### Using strain along [001] under uniaxial stress to adjust the density of SrTiO3 (cubic perovskite)

Our task is to find the strain along [001] under uniaxial stress that brings the density of SrTiO3 (cubic perovskite) to 5.07 g/cm³, within 0.01 g/cm³. Each trial is a calculation with r2SCAN+D3(BJ), run in the unnamed plane-wave code. The choice is restricted. Runs are possible at 0, +1, +2 and +3 %, and not at values in between.

At +1 %, the starting point, the value comes out as 5.13 g/cm³. Here the result is too high. Since stretching a crystal usually lowers its density, we can tell where to look rather than guess. The next run uses +2 %, and it yields 5.10 g/cm³. Drawing a straight line through the last two results, we expect the target near +3.0 %. We run at +3 %, the closest setting available, and obtain 5.07 g/cm³. We are now within the tolerance, and the search is complete.